BiVO4 (I4_1/amd): which pressure gives a change in volume per atom of −2.254 %, to within 0.300 %? Calculations with PET-OMAD-S in UPET 0.3.1 should answer this. Only 3, 6, 9 and 12 GPa can be run, and nothing else is available.

Run 1, at 6 GPa, gives −4.509 %. Result below target, direction not yet known. A further run at 9 GPa gives −6.326 %. The last two runs, joined by a straight line, meet the target at roughly 2.3 GPa. Using 3 GPa, the nearest available, gives −2.426 %. This is close enough to −2.254 %, so the search ends here, after three runs.

For reference, the full list of runs, in the sequence they were done:

```
pressure (GPa)  change in volume (%)
6                             −4.509
9                             −6.326
3                             −2.426
```